## Finding the biaxial strain in the (001) plane that gives SiO2 (rutile) a chosen in-plane stress

At which biaxial strain in the (001) plane does the in-plane stress of SiO2 (rutile) reach −11.538 GPa, within 1.000 GPa? Calculations with PBEsol in Quantum ESPRESSO answer this. We are restricted to the settings -2, -1, +1 and +2 %, since these are the only ones for which calculations can be run.

At +1 %, the starting point, the result is 4.843 GPa.
It helps here to recall that more stretching needs more tensile stress. The value obtained so far is too high, so the next run uses −2 %, on the side this indicates, and yields −11.747 GPa.
The result meets the target of −11.538 GPa within the tolerance, which ends the search after two runs.